The question was which of 15 crystals that contain mercury had a density of 5.87 g/cm³, within 0.10 g/cm³. We calculated the density one candidate at a time, with Stillinger-Weber in LAMMPS. The table below lists the known mean atomic mass of each candidate.

\begin{tabular}{lrr}
\hline
candidate & structure & mean atomic mass (u) \\
\hline
Cd5HgTe5Se & Cm & 123.30 \\
Cd2Hg3Te3Se2 & Cm & 136.73 \\
Zn5HgS6 & P3m1 & 59.99 \\
Hg3SeS2 & I-4m2 & 124.14 \\
Zn3Cd6HgTe8Se2 & C2 & 112.50 \\
Zn3HgS4 & Cm & 65.62 \\
HgCdSe2 & Pmn2\_1 & 117.74 \\
Zn5HgSe6 & Pm & 83.44 \\
Cd2HgTe2S & P3m1 & 118.78 \\
CdHgTeSe & P222\_1 & 129.89 \\
Zn2HgSeS2 & P3m1 & 79.07 \\
Hg4Te3S & Pmm2 & 152.15 \\
CdHg4Te5 & R3m & 155.28 \\
Zn3CdHg2S6 & Cm & 75.17 \\
Cd2HgTe2Se & P3m1 & 126.60 \\
\hline
\end{tabular}

We relied on a trend seen in crystals that contain mercury. Where the mean atomic mass was higher, the density was mostly higher too. The next candidate was picked on that basis.

The search began with Hg3SeS2, which gave 7.90 g/cm³. That was too high. So a crystal with a lower mean atomic mass came next: Zn5HgS6, with 59.99 u. It gave 4.83 g/cm³. The linear estimate gave a mean atomic mass of about 81.72 u. Zn5HgSe6, at 83.44 u, was the nearest candidate left. Its result was 5.87 g/cm³. That was within the tolerance, so this crystal was the one sought. No more crystals were tried.